The task is to determine the thickness of a film with (111) faces that brings the work function of Cu (fcc) to 4.919 eV, allowing a deviation of 0.007 eV. Each run is a PBEsol calculation in GPAW 26.7.0. Consider only 6.2, 8.3, 10.3 and 12.4 Å, since runs at any other setting are not possible here.

At 6.2 Å, the calculation yields 4.860 eV. The first value is too low, and it was obtained at an end of the range. Only one direction is left. Setting 8.3 Å gives 4.892 eV.

Right direction, too small a step. At 12.4 Å the calculation gives 4.997 eV. Since the target falls between the values at 8.3 Å and 12.4 Å, we try 10.3 Å, which lies in between, and obtain 4.922 eV. Since this agrees with the target 4.919 eV within the tolerance, the search stops here.